One candidate at a time, the formation energy of 11 crystals that contain barium is calculated with r2SCAN+rVV10 in the unnamed plane-wave code until one lies within 0.070 eV/atom of 0.374 eV/atom.

Each candidate's volume per atom, known from earlier calculations, appears in the following table.

| candidate | volume per atom (Å³) |
|---|---|
| BaHf2PbO6 (Imm2) | 14.3 |
| Ba3Co (Cmmm) | 45.4 |
| BaZr2PbO6 (Pmm2) | 14.6 |
| Ba2CaTi3O9 (P-3m1) | 12.2 |
| BaCoF6 (R-3m) | 13.7 |
| Ba2ScTaO6 (Fm-3m) | 13.8 |
| Ba2Ti3PbO9 (P-3m1) | 12.4 |
| Ba2ZrTiO6 (P4mm) | 13.8 |
| Ba2CuO3 (Immm) | 16.8 |
| BaTi2PbO6 (P4/mmm) | 12.4 |
| BaHgO2 (R-3m) | 23.4 |

Among crystals that contain barium, a larger volume per atom has mostly gone with a higher formation energy in earlier results. The choice of candidates follows this trend. Starting with Ba2CuO3, the calculation gives -2.246 eV/atom. The value lies below the target, so the search turns to a larger volume per atom and takes Ba3Co, at 45.4 Å³. This gives 0.421 eV/atom. Its value matches the target of 0.374 eV/atom within the tolerance, so the search ends here.